We want to find the pressure at which NaLaZr2O6 (Pmm2) has a lattice parameter c of 4.1475 Å, with a tolerance of 0.0060 Å. To do this, we run PBE calculations in VASP 6.6.1 at several settings. Runs were not possible at arbitrary settings. We could use 0, 3, 6 and 9 GPa and no others.

A first run at 0 GPa returns 4.2000 Å.
The result so far is too high. Since pressure usually shortens the lattice parameters, the next setting should lie on the side that corrects this, so we ran 6 GPa, which gave 4.1098 Å.
From a linear estimate based on the last two runs, about 3.5 GPa should reach the target. The closest setting available is 3 GPa, giving 4.1500 Å.
The value is within the tolerance, which completes the search after three runs.